We search 13 crystals of space group Amm2 for a mean nearest-neighbour distance of 1.54 Å, within 0.05 Å, running rVV10 in the unnamed code for one candidate at a time. The mean atomic mass of each candidate is already known and listed below:

```
candidate  mean atomic mass (u)
B3SbP4                    34.76
ScB2N3                    18.10
PbSnS2                    97.51
Sr2ZrHfO6                 54.09
AlBPN                     20.69
AlB2P3                    23.59
Ag2ICl                    94.52
Hg2SeS                   128.05
AlBN2                     16.45
InB2PN2                   32.57
AlB2Sb3                   68.98
Ge2SeS                    64.07
Ru2Br3Cl3                 68.53
```

Earlier results for crystals of space group Amm2 show that those with a higher mean atomic mass mostly have a larger mean nearest-neighbour distance. We use this to guide the choice. Candidate one: Ge2SeS. Result: 2.48 Å. The last value is too high. A lower mean atomic mass points to AlBN2, at 16.45 u, which gives 1.56 Å. This crystal meets the target, and the search ends after two runs.